### Ti2PN (P4/mmm): the pressure that gives a chosen Fermi velocity

At which pressure does the Fermi velocity of Ti2PN (P4/mmm) come to 5.47 ×10⁵ m/s? The tolerance is 0.02 ×10⁵ m/s. Runs are done with PBE in CP2K. Calculations can be done for 0, 3, 6, 9 and 12 GPa and for no other settings.

First setting 0 GPa. The value comes out as 5.21 ×10⁵ m/s. An extreme setting was used for the first run. The value it gave was too low. The search can only move one way from there. 3 GPa came next. It gave 5.31 ×10⁵ m/s. Drawing a straight line through the two latest runs points to about 7.8 GPa. So the next run is at 9 GPa, which gives 5.48 ×10⁵ m/s. The target was 5.47 ×10⁵ m/s. This result is within the tolerance. No further runs are needed.